I want to find the biaxial strain in the (001) plane at which Sc2TaNbO8 (Pnc2) has a minimum direct gap of 4.70 eV, within 0.01 eV. For this, I run HSE06 calculations in VASP. The geometries had been relaxed with r2SCAN before I ran these calculations. The protocol allows runs at -1.2, 0, +1.2 and +2.4 % and at no other settings.

My first calculation is at 0 %, with a result of 4.62 eV. Too low so far. Since a single point does not tell me the direction, I run at +1.2 % as well and obtain 4.52 eV.

From a straight line through the last two results, I expect the target near -1.0 %. At -1.2 %, the nearest setting I can use, the result is 4.70 eV. That meets the target of 4.70 eV within the tolerance, and the search ends after three runs.

The table below lists all runs described above, in the order in which I made them.

| strain (%) | minimum direct gap (eV) |
|---|---|
| 0 | 4.62 |
| 1.2 | 4.52 |
| -1.2 | 4.70 |